For MnCoRhGe (F-43m), we want the strain along [111] under uniaxial stress at which its magnetocrystalline anisotropy per volume equals 0.29 MJ/m³ within 0.03 MJ/m³. Runs with LDA in the unnamed code settle this. Only the settings -2, -1, 0, +1 and +2 % were available for the calculations.

The first run, at 0 %, gives 0.00 MJ/m³. Since the value is too low and one run leaves the direction open, we add a run at +2 %, giving 0.28 MJ/m³. The result is within the tolerance, so the search is complete after two runs in total.